Here the isotropic strain is varied until the calculated minimum direct gap of GaS (P6_3/mmc) lies within 0.04 eV of 1.71 eV. All runs use PBEsol in the unnamed code. Runs are possible only at the following settings: -5.24, -5.1, -2.72, -0.65 and 0 %.

The first run, at -5.1 %, gives 2.57 eV.

As the result is too high and the direction of change is not yet known, the workflow tries -2.72 % next and obtains 2.18 eV.

Drawing a straight line through the two most recent results puts the target near +0.15 %, so the next run uses the closest available setting, 0 %, and obtains 1.73 eV.

The run at 0 % gives 1.73 eV, which meets the target of 1.71 eV. In total, three runs were needed.

All of these runs are collected in the following table, in the sequence in which they were carried out.

| strain (%) | minimum direct gap (eV) |
|---|---|
| -5.1 | 2.57 |
| -2.72 | 2.18 |
| 0 | 1.73 |